The aim is to find the share of In replaced by Al at which InN (wurtzite) reaches a volume per atom of 11.54 Å³, to within 0.30 Å³. We use PBE calculations, run in VASP. The workflow supports runs at 0, 33.3, 50, 83.3 and 100 % and at no other settings.

The starting point is 33.3 %, with a result of 13.97 Å³.

The value is too high. With a single run we cannot yet tell the direction, so the next run is at 83.3 %, which gives 11.40 Å³.

That is inside the tolerance for a target of 11.54 Å³, so we stop after two runs.